Which of 10 films that contain magnesium has a surface energy of 0.552 J/m², within 0.020 J/m², is examined here with MACE-MPA-0 in MACE 0.3.16, the surface energy being calculated for one candidate at a time. For each candidate, the mean nearest-neighbour distance obtained in earlier calculations is given in the table below.

```
candidate          crystal structure    film  mean nearest-neighbour distance (Å)
MgSiP2(110)                    I-42d  16.2 Å                                 2.31
Mg3Zn2O5(010)                   Immm   8.5 Å                                 2.13
Mg3HgSe2S2(11-20)               P3m1   8.3 Å                                 2.48
MgZn2O3(11-20)                  P3m1   4.9 Å                                 1.92
MgIn(110)                     P4/mmm  13.9 Å                                 3.17
LaMg2Ni(001)                    Cmcm  12.4 Å                                 2.73
Mg2Si(111)              antifluorite  14.6 Å                                 2.72
CaMg(100)                       Cmmm   3.9 Å                                 3.31
MgReN2(11-20)               P6_3/mmc   5.8 Å                                 2.03
MgAgSb(110)             half-Heusler  11.4 Å                                 2.80
```

Earlier results indicate that, within films that contain magnesium, the surface energy mostly falls as the mean nearest-neighbour distance rises: those with a larger mean nearest-neighbour distance have a lower surface energy. The search was directed on this basis.

For LaMg2Ni(001), the first crystal calculated, the surface energy comes out as 0.995 J/m².

The result lies above the target. Accordingly, MgIn(110), whose mean nearest-neighbour distance of 3.17 Å is larger, is calculated next and gives 0.505 J/m².

To raise the result, a crystal with a smaller mean nearest-neighbour distance is selected: MgAgSb(110) (2.80 Å). Its calculation yields 0.553 J/m².

The target of 0.552 J/m² is reached within the tolerance, and the search was completed after three runs with this crystal.